**Screening crystals that contain titanium for a target formation energy**

The search covers 13 crystals that contain titanium for a formation energy of -0.55 eV/atom ± 0.10 eV/atom. Each candidate is calculated separately with PBEsol in the unnamed plane-wave code. The table lists the volume per atom of every candidate, taken from earlier calculations.

\begin{tabular}{lrr}
\hline
candidate & structure & volume per atom (Å³) \\
\hline
TiTaRu2 & P4/mmm & 14.78 \\
Zr2Ti2SiGe & Amm2 & 17.59 \\
Ti2FeRuO6 & R3 & 9.57 \\
Hf2TiC2N & P3m1 & 11.26 \\
SrTiO3 & P4mm & 11.80 \\
TiZn3NiSiO8 & R3m & 10.04 \\
TiIn3O6 & R3 & 12.27 \\
BaTiO3 & cubic perovskite & 12.51 \\
TiSiS4 & I4\_1/amd & 18.83 \\
TiCu4Ir & F-43m & 12.29 \\
TiAl2 & I4/mmm & 15.88 \\
HfTi2Pb3O9 & P4/mmm & 12.73 \\
TiSnSe & P3m1 & 20.33 \\
\hline
\end{tabular}

Earlier results for crystals that contain titanium show that those with a larger volume per atom mostly have a higher formation energy. This guides the choice of the next candidate.

First run: Zr2Ti2SiGe, giving -0.71 eV/atom. The result is below target. Next is TiSiS4, with a larger volume per atom of 18.83 Å³, giving -0.86 eV/atom. TiSiS4 does not follow the rule of thumb. Its result moved away from the target, so volume per atom alone does not decide. TiSnSe follows, chosen for its larger volume per atom of 20.33 Å³. Result: -0.61 eV/atom. This is close enough to -0.55 eV/atom. The crystal sought has been found after three runs.